The density of Fe (bcc) as a function of biaxial strain in the (111) plane, with a search for a target value

Here I determine, with PBEsol calculations in VASP, the biaxial strain in the (111) plane at which Fe (bcc) has a density of 8.24 g/cm³ within 0.03 g/cm³. Runs were possible only at 0, +1.5, +3 and +4.5 %, so the answer is limited to these settings.

Starting at 0 %, I get 8.59 g/cm³. So far the result is too high, and stretching a crystal usually lowers its density. I therefore tried +3 % next and got 8.23 g/cm³.

It meets the target of 8.24 g/cm³ within the tolerance, so I made no further runs. By interpolation between the runs, the value would be exactly 8.24 g/cm³ at about +2.92 %.